The target is a minimum direct gap of 0.850 eV for ZrHfSiGeTe8 (single layer), within 0.009 eV. The corresponding strain along a shortest lattice vector under uniaxial stress is located by a sequence of PBE calculations in the unnamed code. The set of settings at which runs are possible is limited to -1, 0, +1 and +2 %.

The first run, at 0 %, gives 0.740 eV.

The value falls short of the target. Since one run does not indicate the direction of change, a second calculation is made at -1 %. It gives 0.664 eV.

A straight line through the last two runs reaches the target at about +1.4 %. The nearest available setting, +1 %, gives 0.803 eV.

The straight line through the two most recent results meets the target at roughly +1.7 %. At +2 %, the nearest setting that can be used, the calculation gives 0.853 eV.

The target, 0.850 eV, is thus reached within the tolerance after four runs.

A complete record of the runs described above, in the order in which they were made, is given in the following table.

```
strain (%),minimum direct gap (eV)
0,0.740
-1,0.664
1,0.803
2,0.853
```